Which of the crystals of three elements has the maximum zone-centre phonon frequency without LO shift we are after?

The task is to find which of 12 crystals of three elements has a maximum zone-centre phonon frequency without LO shift of 1456.62 cm⁻¹, within 50.00 cm⁻¹. We shall calculate the maximum zone-centre phonon frequency without LO shift with PBEsol in Quantum ESPRESSO 7.5, taking one candidate after another.

Before we begin, it helps to look at the mean nearest-neighbour distance of each candidate, known from earlier calculations.

```
candidate	structure	mean nearest-neighbour distance (Å)
Mg3ZnSe4	P4/mmm	2.67
Mg3ZnS4	Cmmm	2.55
NaVO2	R-3m	2.11
InHO2	Pmn2_1	1.43
ScPd2Sn	Heusler	2.81
CaCO3	R-3c	1.50
In2CuAg	P-6m2	2.78
ZnCdO2	R3m	2.01
Al5GaAs6	Pmm2	2.46
Y2ScN3	Immm	2.33
InTlS2	R-3m	2.77
HfIrAs	half-Heusler	2.63
```

Earlier results for crystals of three elements show that those with a larger mean nearest-neighbour distance mostly have a lower maximum zone-centre phonon frequency without LO shift. We use this to guide our choice.

1. We begin with HfIrAs, which gives a maximum zone-centre phonon frequency without LO shift of 179.09 cm⁻¹.
2. The result is below the target, so the next candidate should have a smaller mean nearest-neighbour distance. We choose CaCO3, with 1.50 Å, and get 1431.55 cm⁻¹.

That falls within the tolerance, so the search among the crystals is complete.